**Finding the pressure that gives Ga2O3 (C2/m) a chosen lattice parameter a**

Using VASP 6.6.1 with PBE, runs at several values of the pressure are made until the lattice parameter a of Ga2O3 (C2/m) is within 0.010 Å of 12.410 Å. Runs are available only at the following settings: 0, 1.5, 3 and 6 GPa.

Starting at 0 GPa, the calculation gives 12.469 Å. So far the result is too high. It is known that pressure usually shortens the lattice parameters, which points the search toward 3 GPa. That run gives 12.365 Å. Drawing a straight line through the last two results puts the target near 1.7 GPa. The closest setting on offer is 1.5 GPa, and it gives 12.416 Å. This result is close enough to the target of 12.410 Å, and the search stops after three runs.